For Ge2N2O (Cmc2_1), the aim is a density of 4.592 g/cm³, within 0.010 g/cm³, by adjusting the biaxial strain in the (100) plane. Each run is calculated with PBEsol in GPAW 26.7.0. Calculations are available only at -3.6, -2.4, -1.2 and 0 %.

A first calculation at 0 % gives 4.500 g/cm³. Since stretching a crystal usually lowers its density and the present value is too low, -1.2 % is the natural next setting. It yields 4.587 g/cm³. This is close enough to the target, and two runs suffice.